We look for the biaxial strain in the (001) plane that gives AlGa2P3 (I-4m2) a minimum direct gap of 2.118 eV, within 0.020 eV. Each run is an mBJ calculation in VASP. Before these calculations, the structures were relaxed with a different method, PBEsol. The available settings are 0, +1, +2 and +3 %. No other values can be used.

At 0 %, the first run gives 2.590 eV. The first run used the setting at one end of the range, and its value is too high. Only settings on one side are left. The next run uses +1 %. It gives 2.442 eV.

A straight line through the last two points crosses the target near +3.2 %. The closest setting we can run is +3 %. It gives 2.115 eV. This is within the tolerance, so the search ends.